To find a crystal among 8 point defects in crystals that contain tin whose defect formation energy is 3.13 eV, within 0.07 eV, we run PBE+D3(BJ) calculations in GPAW for one candidate at a time. The following table gives the outward shift of the neighbours of the candidates, as found in earlier calculations.

\begin{tabular}{lrrr}
\hline
candidate & crystal structure & defect & mean outward shift of neighbours (Å) \\
\hline
SnSeS & P3m1 & S-on-Sn antisite, cell of 27 atoms & -0.05 \\
Sn2SeS3 & P3m1 & S vacancy (site 2 of 3), −1\% biaxial strain in the (0001) plane, cell of 23 atoms & 0.01 \\
GeSnSe4 & P-3m1 & Sn-on-Se antisite (next to 3 Sn), cell of 24 atoms & 0.02 \\
Sn4Se7S & Pm & S-on-Sn antisite (site 3 of 4), cell of 24 atoms & -0.08 \\
ReSnS4 & P-6m2 & Sn vacancy, cell of 23 atoms & -0.06 \\
Sn2TeS3 & P3m1 & S vacancy (site 3 of 3), cell of 23 atoms & 0.01 \\
Sn2Se3S & C2/m & Se vacancy (site 2 of 3), cell of 23 atoms & 0.03 \\
TiSn3Se8 & P-3m1 & Sn vacancy (site 2 of 2), cell of 35 atoms & -0.32 \\
\hline
\end{tabular}

Earlier results help here. Among point defects in crystals that contain tin, those whose outward shift of the neighbours is larger mostly have a defect formation energy that is lower, and this guides the choice.

For the S vacancy in Sn2TeS3, the first candidate, the result is 1.81 eV. The result is too low. Following the rule of thumb, we pick the Sn vacancy in ReSnS4, which has a smaller outward shift of the neighbours of -0.06 Å, and obtain 3.13 eV. It matches the target of 3.13 eV, and the search stops with this crystal.